Which strain along [001] under uniaxial stress gives Ba2TiTaO6 (P4/mmm) a density of 7.468 g/cm³, within 0.005 g/cm³? Each run is an r2SCAN calculation in VASP. Calculations can be done at 0, +0.8, +1.6 and +2.4 % only.

At +0.8 % the calculation gives 7.433 g/cm³.

So far the result is too low. Because stretching a crystal usually lowers its density, the search moves to 0 %. The result there is 7.465 g/cm³. That lies close enough to the target of 7.468 g/cm³, and the search stops here after two runs.